The biaxial strain in the (111) plane required for a target density in BaTiO3 (cubic perovskite)

We sought the biaxial strain in the (111) plane at which the density of BaTiO3 (cubic perovskite) reaches 5.719 g/cm³ within 0.020 g/cm³, using PBE calculations in VASP 6.6.1. Calculations are available only at the following settings: -2, -1, 0, +1 and +2 %.

An initial calculation at 0 % yields 5.902 g/cm³. Because stretching a crystal usually lowers its density, a value that is too high indicates on which side the target lies. The next run was therefore made at +1 % and yielded 5.815 g/cm³. Drawing a straight line through the two most recent runs gives an estimate of about +2.1 %. The nearest setting available is +2 %, which yields 5.728 g/cm³. With the target of 5.719 g/cm³ reproduced within the tolerance, the search is complete.

The complete set of runs is given in the following table, ordered as they were performed.

| strain (%) | density (g/cm³) |
|---|---|
| 0 | 5.902 |
| 1 | 5.815 |
| 2 | 5.728 |